At what biaxial strain in the (110) plane does the density of Ta4N5 (I4/m) reach 13.46 g/cm³, within 0.04 g/cm³? We answer this with PBEsol calculations in VASP 6.6.1. We can carry out calculations at -2, -1, 0, +1 and +2 %, and at no other settings.

The first run, at −2 %, gives 13.63 g/cm³. So far the result is too high, and stretching a crystal usually lowers its density. That points to −1 %, which gives 13.45 g/cm³. That meets the tolerance, and the search finishes after two runs. By interpolation, the value 13.46 g/cm³ itself lies at about −1.06 %.